The question is at which biaxial strain in the (001) plane the mean nearest-neighbour distance of TiTa2Nb2Ru5 (P4/mmm) reaches 2.700 Å, within 0.002 Å. I answered it with r2SCAN calculations in VASP 6.6.1. For reference, the setup only allows runs at -1.5, 0, +1.5 and +3 %.

First run: −1.5 %, giving 2.680 Å. The value so far is too low. Since stretching a crystal usually moves its atoms apart, the next setting to try is 0 %, which gave 2.690 Å. A straight line through the last two runs hits the target at about +1.5 %. The nearest setting available is +1.5 %, which gives 2.701 Å. This one is inside the tolerance, which ends the search.